The task is to find the biaxial strain in the (010) plane that brings the band gap of YGa9In2N12 (P1) to 1.59 eV, within 0.01 eV, with r2SCAN+rVV10 calculations in the unnamed code. The crystal structures had been relaxed beforehand with PBE. Calculations are available only at -3, -1.5, 0, +1.5 and +3 %.

The first run, at 0 %, gives 1.51 eV. This is too low, and a single run does not show which way to go, so a second run is made at +1.5 %. It gives 1.37 eV. A linear estimate from the last two runs puts the target near -0.9 %. The closest setting available is -1.5 %, which gives 1.56 eV. The step moved toward the target without reaching it. Going further, to -3 %, gives 1.58 eV. The search thus ends after four runs, the target of 1.59 eV being met within the tolerance.